**Strain along [11-20] under uniaxial stress required for a target volume per atom in YHSe (P-6m2)**

The question was at which strain along [11-20] under uniaxial stress the volume per atom of YHSe (P-6m2) reached 15.72 Å³, within 0.02 Å³. It was answered with PBEsol calculations in GPAW. Runs were available for -2.4, -1.2, 0, +1.2 and +2.4 %, and only for these.

The first run, at 0 %, gave 15.94 Å³.
The value so far was too high. Because stretching a crystal usually gives it more volume, the next run used -1.2 %, which gave 15.82 Å³.
A straight line through the last two runs reached the target at about -2.2 %. The nearest available setting was -2.4 %, which gave 15.71 Å³.
The target was reached at -2.4 %, with 15.71 Å³. The search took three runs.